## Finding the strain along [100] under uniaxial stress that gives MoO3 (P2_1/m) the wanted transverse strain

The goal is a transverse strain of -0.773 %, within 0.080 %, for MoO3 (P2_1/m). The setting to adjust is the strain along [100] under uniaxial stress, and each run uses r2SCAN+rVV10 in VASP 6.6.1. For this exercise, the available settings are limited to -3, -1.5, +1.5 and +3 %.

At +1.5 %, the first run gives -0.400 %.

So far the result is too high, and it is known that a crystal that is stretched in one direction usually shrinks across it. The search therefore continues with +3 % and obtains -0.769 %.

Since this is within the tolerance, no further runs are needed. In total the search took two runs.